The task was to find a crystal with an effective electron mass of 0.12 mₑ, within 0.01 mₑ, among 10 crystals that contain indium. Calculations used PBEsol in GPAW, one crystal after another. We started from earlier results. The table gives the band gap for each candidate.

| candidate | structure | band gap (eV) |
|---|---|---|
| GaIn3Cd2S8 | C2 | 0.895 |
| In8AsP7 | Fmm2 | 0.433 |
| Li2AlInSeS3 | P1 | 2.633 |
| Na2InH4IO4 | P4/nmm | 3.138 |
| AlGaInAs3 | Fdd2 | 0.518 |
| Ga4In2As3P3 | Cm | 0.600 |
| In2CuAgCl8 | P-4 | 1.265 |
| Sc2In2P3F3 | C2 | 0.355 |
| Al2In2Se3S3 | C2 | 0.728 |
| In2AuCl3 | P-3m1 | 0.949 |

The choice followed earlier results for crystals that contain indium. In these, the effective electron mass was mostly larger where the band gap was larger.

First came Ga4In2As3P3. Its effective electron mass was 0.05 mₑ.

That was too low. So a crystal with a larger band gap came next: GaIn3Cd2S8, with 0.895 eV. It gave 0.18 mₑ.

From the last two results, a straight line pointed to a band gap near 0.759 eV. We took Al2In2Se3S3, whose band gap was 0.728 eV. It gave 0.09 mₑ.

The search ended without a match. The results so far and the search rule put the wanted band gap between 0.728 eV and 0.895 eV. No untried candidate lay in that range. The closest result was that of Al2In2Se3S3, at 0.09 mₑ.